Finding the strain along [1-100] under uniaxial stress that gives WMo3Se8 (P-6m2) the wanted uniaxial stress

At which strain along [1-100] under uniaxial stress does WMo3Se8 (P-6m2) have a uniaxial stress of 1.5 GPa? We accept a deviation of 0.2 GPa. The calculations use rev-vdW-DF2 in CP2K. The available settings are -1, -0.5, +0.5 and +1 %. No other values can be used.

At -0.5 %, the first run gives -0.8 GPa. So far the result is too low. We use a known fact here: more stretching needs more tensile stress. This points to +1 %, which gives 1.6 GPa.

This lies within the tolerance. The search took two runs. Between the runs, interpolation gives exactly 1.5 GPa at about +0.938 %.